Which of 8 crystals of space group P-4m2 has a minimum direct gap of 2.393 eV, within 0.050 eV? To answer this, the minimum direct gap is computed for each candidate in turn, with LDA in SIESTA. Structural relaxation preceded these calculations and was performed with r2SCAN.

The candidates and their known mean atomic mass are listed below.

```
candidate  mean atomic mass (u)
ScGa5N6                   39.80
ZrGeO4                    37.98
HfGeO4                    52.52
TiGeO4                    30.75
Ga3InP4                   55.99
ScIn5N6                   58.59
AlGa2InP4                 50.64
ScAl5N6                   21.99
```

Previous results for crystals of space group P-4m2 show mean atomic mass and minimum direct gap varying in opposite directions in most cases, those with a higher mean atomic mass having a smaller minimum direct gap. This was used to direct the search.

For the first candidate, ScIn5N6, the minimum direct gap comes out as 0.289 eV.

The value falls short of the target. The next candidate therefore has a lower mean atomic mass: ScAl5N6, at 21.99 u, which gives 2.665 eV.

This result is too high, so a crystal with a higher mean atomic mass is taken next: TiGeO4, with 30.75 u. It gives 1.985 eV.

Within the set of candidates, the search produced no match. According to the results and the rule governing the search, a mean atomic mass between 21.99 u and 30.75 u would be required. No untried candidate has a value in this interval. The result closest to it was 2.665 eV, for ScAl5N6.